**Finding the share of Y replaced by Lu that gives YPtSb (half-Heusler) a chosen transverse speed of sound**

The question here is at which share of Y replaced by Lu the transverse speed of sound of YPtSb (half-Heusler) reaches 2.35 km/s, within 0.01 km/s. We answer it with PBEsol calculations in VASP. Keep in mind that runs are possible only at 0, 25, 50, 75 and 100 %, and at no other setting.

A first run at 100 % gives 2.11 km/s.

Starting at the edge of the available settings gave a value below what we want. Nothing lies past that edge, so the search can only continue inward, with 50 %. That run gives 2.22 km/s.

Closer, but not there yet. Going further, to 0 %, gives 2.35 km/s.

That falls within the tolerance, so we are done.

Here are all the runs described above, in the order they were made.

| share replaced (%) | transverse speed of sound (km/s) |
|---|---|
| 100 | 2.11 |
| 50 | 2.22 |
| 0 | 2.35 |